The question is which of 11 crystals of space group I4/mmm that contain silver reaches a mean nearest-neighbour distance of 3.07 Å, within 0.03 Å. We answer it by calculating one candidate after the other with MACE-MPA-0 in MACE. The following table gives the mean atomic mass of all candidates, known before the search begins.

```
candidate     mean atomic mass (u)
Cu2Ag3Pt2                      120
YAg2                           102
Ag4Hg4Pd                       149
Ag3Pd                          108
NiAg3                           96
Ti2Ag                           68
La2Ag2Si3O10                    43
In4Ag3                         112
AgAs2                           86
Ag2HgO2                         90
AgTeSe2                         98
```

We let earlier results for crystals of space group I4/mmm that contain silver guide the choice. In those, a higher mean atomic mass mostly came with a larger mean nearest-neighbour distance.

The first candidate is AgAs2, and its mean nearest-neighbour distance comes out as 2.82 Å. The value lies below the target. Moving to a higher mean atomic mass, we calculate YAg2, whose mean atomic mass is 102 u, and get 3.05 Å. This value is within the tolerance, so this crystal is the one we wanted.